## Screening crystals that contain tungsten for a set value of volume per atom

Among 12 crystals that contain tungsten, one is sought whose volume per atom equals 31.612 Å³ to within 0.800 Å³. Candidates are calculated one by one with optB88-vdW in CP2K 2026.2.

Listed below is the mean atomic mass, already available, for each candidate.

| candidate | structure | mean atomic mass (u) |
|---|---|---|
| W4Te5Se3 | Pm | 134.19 |
| TiWSeS3 | P3m1 | 67.81 |
| WSnTe2Se2 | P-1 | 119.28 |
| W2Mo2TeSe7 | Pm | 103.33 |
| W2TeSe3 | C2/m | 122.03 |
| HfW2CN2 | P3m1 | 97.70 |
| WSnTe4 | P3m1 | 135.49 |
| Ta2NbW3 | Cmm2 | 167.72 |
| TiAlWC | P-3m1 | 67.67 |
| Zr3WTe7Se | Pm | 119.14 |
| WMo3Te8 | P-6m2 | 124.37 |
| TiWO4 | Cmmm | 49.28 |

Among crystals that contain tungsten, a higher mean atomic mass has mostly gone with a larger volume per atom in earlier results. The choice of candidates follows this.

TiWO4 is calculated first and gives a volume per atom of 10.961 Å³.

Since the value is too low, the search moves to a higher mean atomic mass. WSnTe4, with 135.49 u, gives 31.219 Å³.

The target is reached with WSnTe4, at 31.219 Å³, after two runs.